Problem: which of 15 crystals of four elements has a transverse speed of sound of 3.738 km/s within 0.100 km/s? The transverse speed of sound is calculated one candidate at a time with PET-MAD-S 1.6+D3(BJ) in UPET 0.3.1. The table lists the mean nearest-neighbour distance of each candidate as obtained in earlier calculations.

```
candidate          mean nearest-neighbour distance (Å)
BaZnAsF (P4/nmm)                                 2.593
SiSn2PbO8 (Cmmm)                                 1.919
AlGaAg2Se4 (I-4)                                 2.454
ScAg2SbS4 (P2/m)                                 2.665
Li2LuYF8 (I-4)                                   1.929
SrCa2SbN (P4/mmm)                                2.654
Zn3Be2SeS4 (R3m)                                 2.198
YGa4InN6 (Cm)                                    1.982
Mg2CdHg3Te6 (C2)                                 2.798
YScInN3 (Imm2)                                   2.289
Zn3CdSeS3 (P3m1)                                 2.352
ZrHfSi2S2 (Imma)                                 2.589
Mg2Zn3SeS4 (R3m)                                 2.364
Cd2HgTe2Se (Imm2)                                2.745
MgSnPbBr6 (P312)                                 2.765
```

For crystals of four elements, earlier results indicate that the transverse speed of sound is mostly lower where the mean nearest-neighbour distance is larger. The search uses this as a guide.

The first candidate is ScAg2SbS4, with a transverse speed of sound of 1.949 km/s.

The result falls short of the target. The next candidate has a smaller mean nearest-neighbour distance: YGa4InN6 (1.982 Å), giving 3.505 km/s.

The value is below the target, which calls for a smaller mean nearest-neighbour distance. SiSn2PbO8, at 1.919 Å, gives 3.696 km/s.

This is the crystal sought. The search is complete after three runs.